The volume per atom of SrH2 (fluorite) depends on the biaxial strain in the (111) plane. We look for the biaxial strain in the (111) plane at which it equals 15.984 Å³, within 0.060 Å³. All runs use rSCAN in GPAW. The calculations are limited to the settings -2.4, -1.2, 0, +1.2 and +2.4 %.

We begin at +2.4 %. The result is 17.121 Å³. The value so far is too high. We know that stretching a crystal usually gives it more volume. This tells us which side to search. The next setting is 0 %, and it gives 16.547 Å³.

From the last two points, a straight line predicts the target at roughly −2.4 %. We choose −2.4 %, which is closest. The result is 15.979 Å³. The tolerance is met. The search took three runs.